**The biaxial strain in the (001) plane at which ZrTi3Si8 (C222) reaches a chosen mean nearest-neighbour distance**

For ZrTi3Si8 (C222), the aim was to find the biaxial strain in the (001) plane at which the mean nearest-neighbour distance reaches 2.584 Å, to within 0.001 Å. The calculations were made with PBE in Quantum ESPRESSO. As it stands, we can compute results at 0, +0.5, +1 and +1.5 % and at no other settings.

At 0 %, the first calculation gave 2.560 Å.

With the result too low, I relied on the fact that stretching a crystal usually moves its atoms apart. That points towards +0.5 %, which gave 2.568 Å.

On a straight line through the two latest runs, the target falls at about +1.50 %. The run at +1.5 %, the closest available, gave 2.584 Å.

As this is within the tolerance, no further runs were needed. The search took three runs in total.

Below is a table of all the runs mentioned, kept in their original order.

```
strain (%),mean nearest-neighbour distance (Å)
0,2.560
0.5,2.568
1.5,2.584
```